For NiPd2PtGe4 (Pm), which biaxial strain in the (001) plane gives a volume per atom of 14.98 Å³ within 0.01 Å³? Calculations with PBEsol in VASP answer this. The calculations cover -2.4, -1.6, -0.8 and 0 %. No other settings are available.

The first run is at 0 %. It gives 15.27 Å³. It is known that stretching a crystal usually gives it more volume. The value is too high, so -0.8 % is the next setting. It gives 15.17 Å³. A linear estimate puts the target near -2.32 %. The run at -2.4 %, the nearest available, gives 14.98 Å³. The target was 14.98 Å³. This result is within the tolerance, so the search stops.